### Selection from crystals that contain zirconium by volume per atom

This search looked among 13 crystals that contain zirconium for one with a volume per atom of 21.28 Å³, within 0.50 Å³, calculating one candidate after another with optB88-vdW in CP2K 2026.2. Each candidate's mean atomic mass, known beforehand, is given in the table below.

```
candidate           mean atomic mass (u)
Zr2WSnSe8 (P3m1)                   93.06
Zr2NbCN2 (P3m1)                    52.56
Zr3NbSi2Ge2 (Pm)                   71.00
Sr2ZrO4 (I4/mmm)                   47.21
Zr2MoSnS8 (P3m1)                   54.47
ZrTiWSi6 (P2)                      54.60
ZrPbS3 (R3m)                       78.92
Zr3HfSi2Ge2 (Pm)                   81.70
Zr2WSnS8 (P3m1)                    61.79
ZrHf2TiSe8 (P-3m1)                 93.99
NaLaZr2O6 (P4/mmm)                 44.03
ZrHf2Se2S4 (Cm)                    81.60
ZrHfO4 (R-3m)                      55.62
```

For crystals that contain zirconium, a higher mean atomic mass had mostly gone with a larger volume per atom in earlier results, and this was used to decide which candidate to try.

ZrPbS3 came first and gave a volume per atom of 25.49 Å³.

Too high, so the search moved to a lower mean atomic mass, choosing Zr2WSnS8 at 61.79 u. It gave 21.63 Å³.

That result was within the tolerance, and the search among the crystals ended with this one.